Which of 8 films that contain lead comes to an electron affinity of 2.38 eV, give or take 0.10 eV? To find out, HSE06 calculations in the unnamed plane-wave code are run for one candidate at a time. Atomic positions and cells were taken from a prior relaxation with PBEsol.

Earlier calculations have already provided the band gap of every candidate, summarised in the table that follows.

```
candidate	crystal structure	film	band gap (eV)
PbS(110)	rock salt	14.6 Å	0.5
PbClF(100)	P4/nmm	10.2 Å	4.6
BaCu2PbO3(100)	–	13 Å, Pb at the surface	2.0
CdPbSeS(11-20)	R3m	4.2 Å	2.5
MgPbO3(11-20)	R3c	8.1 Å	2.1
Sn2Pb3Te4Se(100)	I4mm	8.9 Å	0.8
PbO2(010)	–	15 Å, O at the surface	1.0
Hg5Ge3Pb2S5(11-20)	–	9 Å, Pb at the surface	0.9
```

Within films that contain lead, previous results suggest that a larger band gap usually comes with a smaller electron affinity, so the band gap serves as a guide.

The first candidate is BaCu2PbO3(100), with a calculated electron affinity of 3.14 eV.

Since the result lies above the target, the next candidate should have a larger band gap. The crystal CdPbSeS(11-20), with 2.5 eV, gives 3.14 eV.

The value is too high, which points to a larger band gap. The next choice, PbClF(100) at 4.6 eV, yields 2.41 eV.

This result lies within the tolerance, and the crystal is the one sought.